Search over biaxial strain in the (001) plane for a chosen density of Ti2Ta2Nb2C3 (C2/m)

At which biaxial strain in the (001) plane does the density of Ti2Ta2Nb2C3 (C2/m) come to 9.270 g/cm³, within 0.010 g/cm³? This was answered with PBEsol calculations in VASP 6.6.1. Runs were possible only at -0.75, 0, +0.75 and +1.5 %.

At 0 %, the first run gave 9.348 g/cm³.
The last value came out too high. As stretching a crystal usually lowers its density, the appropriate side was clear, and +0.75 % produced 9.268 g/cm³.
The tolerance was met at this point, and the search for 9.270 g/cm³ was complete.